The task was to find, among 10 crystals of space group P6_3mc, one whose Young's modulus was 46 GPa within 4 GPa. Candidates were calculated one at a time with PET-OMat-S+D3(BJ) in UPET. Earlier calculations had given the volume per atom for every candidate, as listed below.

| candidate | volume per atom (Å³) |
|---|---|
| In3As2P | 27.6 |
| SiSnC2 | 13.1 |
| GeSeS | 21.2 |
| Ga2TeSe | 27.2 |
| Ga2InSb3 | 30.9 |
| GaSe | 24.5 |
| InSe | 29.4 |
| AlSe | 24.6 |
| NbInC2 | 15.4 |
| NbGaC2 | 13.5 |

For crystals of space group P6_3mc, a larger volume per atom had mostly come with a lower Young's modulus in earlier results, so the search followed that trend. For the first candidate, GeSeS, the Young's modulus came out as 53 GPa. This was too high, so the next candidate had a larger volume per atom: GaSe, at 24.5 Å³. It gave 46 GPa. This was the crystal the search had been looking for, found after two runs.